This search finds the pressure that gives LaAlO3 (cubic perovskite) a change in volume per atom of −1.4 %, within 0.2 %. Each run is an r2SCAN+D3(BJ) calculation in GPAW. Calculations are available only at 3, 6, 9 and 12 GPa.

Run one, at 9 GPa: −3.8 %. Below the target, and with one run the way to go is unclear. The run at 6 GPa gives −2.6 %. Drawing a straight line through the last two points puts the target near 3.0 GPa. At 3 GPa, the nearest available setting, the value is −1.3 %. The value falls within the tolerance, and no further runs are needed.